## Looking through crystals that contain arsenic for the right minimum direct gap

We had 13 crystals that contain arsenic and wanted one with a minimum direct gap of 1.437 eV, give or take 0.080 eV. Each candidate took its own mBJ calculation in VASP, one after the other. The geometries came from an earlier relaxation with r2SCAN. The table below gave the mean atomic mass of each candidate, known before the search started.

<table>
<tr><th>candidate</th><th>structure</th><th>mean atomic mass (u)</th></tr>
<tr><td>Ag3AsSe3</td><td>R3c</td><td>90.78</td></tr>
<tr><td>Ga3As2P</td><td>Cmc2_1</td><td>65.00</td></tr>
<tr><td>Ag3AsS3</td><td>C2/c</td><td>70.67</td></tr>
<tr><td>ScPdAs</td><td>half-Heusler</td><td>75.43</td></tr>
<tr><td>Al3CuAs2S2</td><td>P-4m2</td><td>44.81</td></tr>
<tr><td>AlGa2As3</td><td>Cm</td><td>65.20</td></tr>
<tr><td>Si3As3N</td><td>P6_3/m</td><td>46.15</td></tr>
<tr><td>CdSnAs2</td><td>I-42d</td><td>95.24</td></tr>
<tr><td>MgSiAs2</td><td>I-42d</td><td>50.56</td></tr>
<tr><td>AlGa3SbAs3</td><td>Cm</td><td>72.83</td></tr>
<tr><td>CsHgAs3O6</td><td>R3</td><td>59.48</td></tr>
<tr><td>AlAs</td><td>Pa-3</td><td>50.95</td></tr>
<tr><td>CsZnAs3O6</td><td>R3</td><td>47.19</td></tr>
</table>

For crystals that contain arsenic, earlier results suggested that when the mean atomic mass was higher, the minimum direct gap was mostly smaller. That steered the choice. The search began with Ag3AsS3, at 2.316 eV. It was too high, so we went for a crystal with a higher mean atomic mass. That was Ag3AsSe3, at 90.78 u, and it came out at 1.579 eV. Going by a straight line through the two latest results, we wanted a mean atomic mass near 94.65 u. That pointed to CdSnAs2, with 95.24 u, which gave 0.315 eV. We stopped the search without a match. Going by the rule that guided it and what we had already computed, the mean atomic mass had to land between 90.78 u and 95.24 u to reach 1.437 eV. No candidate we hadn't tried yet sat in that window. Of everything we ran, Ag3AsSe3 came closest, with 1.579 eV.